The search looks for the pressure that brings the band gap of Rb2S (antifluorite) to 3.870 eV within 0.010 eV, using G0W0@PBE calculations in ABINIT. All calculations use structures relaxed earlier with PBEsol. Runs are possible only at 0, 1, 2 and 3 GPa.

At 0 GPa, the first calculation gives 3.663 eV.
The first run was made at an end of the range, and its value falls short of the target. This leaves settings on one side only, and 1 GPa, run next, gives 3.775 eV.
The last two runs give a linear estimate of about 1.8 GPa, so the next run is at 2 GPa, the nearest available setting. It gives 3.864 eV.
With this result inside the tolerance, the search for 3.870 eV is complete.

For reference, the runs described above are listed below in the order they were carried out.

```
pressure (GPa),band gap (eV)
0,3.663
1,3.775
2,3.864
```